Selection among crystals that contain hafnium by mean nearest-neighbour distance

The aim is to identify, among 12 crystals that contain hafnium, a crystal whose mean nearest-neighbour distance is 2.45 Å within 0.02 Å. Candidates are calculated sequentially with r2SCAN+rVV10, using the unnamed code. The mean atomic mass of each candidate is already known and is listed below.

| candidate | mean atomic mass (u) |
|---|---|
| HfSi5C6 (P3m1) | 32.58 |
| Hf4Te3Se3S2 (P3m1) | 116.48 |
| Zr2Hf3Se10 (P-3m1) | 100.51 |
| HfWSe4 (P3m1) | 113.04 |
| Hf3Ni2Si3 (Cmcm) | 92.14 |
| HfPtSe2S2 (P2/m) | 99.27 |
| Hf2Te3Se (P3m1) | 136.46 |
| Hf3VN4 (Pmmm) | 80.31 |
| Hf2VCN2 (P3m1) | 74.66 |
| Hf4C3O (Cmmm) | 95.75 |
| HfPdTe4 (P2/m) | 132.55 |
| HfSnS4 (P2/m) | 70.91 |

The selection relies on a trend seen in earlier results for crystals that contain hafnium: a higher mean atomic mass mostly accompanies a larger mean nearest-neighbour distance.

Zr2Hf3Se10 is calculated first. Its mean nearest-neighbour distance is 2.68 Å.

This is above the target, so a crystal with a lower mean atomic mass is taken next: Hf2VCN2, with a mean atomic mass of 74.66 u. It gives 2.17 Å.

A straight line through the last two results places the target at a mean atomic mass of about 88.85 u. Of the remaining candidates, Hf3Ni2Si3 comes closest, at 92.14 u, and gives 2.44 Å.

This meets the target within the tolerance, and the crystal sought is thus identified.